### Selection by formation energy among crystals that contain gallium

Among 8 crystals that contain gallium, one with a formation energy of −0.92 eV/atom, within 0.04 eV/atom, is sought. The formation energy is calculated for one candidate at a time at the PET-MAD-S 1.6+D3(BJ) level with UPET.

Earlier calculations provide the volume per atom of every candidate, and these values are collected below.

| candidate | volume per atom (Å³) |
|---|---|
| Y3AlGa3InN8 (Pm) | 14.1 |
| ScAlGaN3 (I4mm) | 9.6 |
| Al3GaIn4Sb8 (I-4m2) | 31.5 |
| AlGaIn2As2P2 (Fmm2) | 23.8 |
| GaCd2AuS4 (I-42m) | 22.9 |
| Al5GaN6 (P3m1) | 10.5 |
| AlGa3TlSb5 (R3m) | 30.1 |
| GaInSeS (P3m1) | 25.3 |

Candidates are selected on the basis that, for crystals that contain gallium, earlier results mostly link a larger volume per atom with a higher formation energy.

The first candidate, Al5GaN6, yields a formation energy of −1.53 eV/atom.

The value falls short of the target, so a candidate with a larger volume per atom is chosen. For GaCd2AuS4 (22.9 Å³), −0.68 eV/atom is obtained.

The value exceeds the target, so a candidate with a smaller volume per atom is chosen. For Y3AlGa3InN8 (14.1 Å³), −1.03 eV/atom is obtained.

The search was concluded without a match. Based on the results obtained and the selection rule applied, the sought crystal is expected to have a volume per atom between 14.1 Å³ and 22.9 Å³, but no untried candidate falls within this interval. The closest result, −1.03 eV/atom, was obtained for Y3AlGa3InN8.